The question was which of these 9 crystals of three elements has a minimum direct gap of 0.67 eV, give or take 0.10 eV. I ran the candidates one by one with rev-vdW-DF2 in Quantum ESPRESSO. All crystal structures come from an earlier relaxation with r2SCAN.

The table lists the mean atomic mass of each candidate. These values were known beforehand.

| candidate | mean atomic mass (u) |
|---|---|
| CuCN (P6mm) | 30 |
| InTlTe2 (I4/mcm) | 144 |
| Al5Ga3N8 (Pm) | 29 |
| InTlSe2 (I4/mcm) | 119 |
| Pb2TeS (Cm) | 144 |
| InTlS2 (I4/mcm) | 96 |
| B2PN (Pmn2_1) | 17 |
| Al5Ga3N8 (P1) | 29 |
| Zn2TeS (Cm) | 73 |

I chose by mean atomic mass. In earlier results for crystals of three elements, crystals with a higher mean atomic mass mostly have a smaller minimum direct gap.

CuCN came first, with a result of 1.60 eV. The result was above the target. So I went to a higher mean atomic mass and chose Zn2TeS (73 u). That gave 1.26 eV. That is too high, so I picked a crystal with a higher mean atomic mass: InTlS2, at 96 u. It gave 0.87 eV. A straight line through the last two results puts the target at a mean atomic mass of about 108 u. Of those left, InTlSe2 comes nearest, at 119 u. It gave 0.66 eV. That matches 0.67 eV within the tolerance. This is the one. It took four runs.